This search looks for the biaxial strain in the (001) plane that gives Nb (bcc) a volume per atom of 17.767 Å³. The tolerance is 0.020 Å³. Each run uses PET-OMAD-S in UPET. The search is limited to 0, +0.8, +1.6 and +2.4 %. Runs cannot be made at any other setting.

At 0 %, the first calculation gives 17.541 Å³. The value so far is too low. It is known that stretching a crystal usually gives it more volume. The next setting is therefore +0.8 %. It gives 17.646 Å³. The last two runs define a straight line. It meets the target near +1.72 %. The run is made at +1.6 %, the nearest setting, and gives 17.759 Å³. The result meets the target of 17.767 Å³ within the tolerance. The search stops after three runs.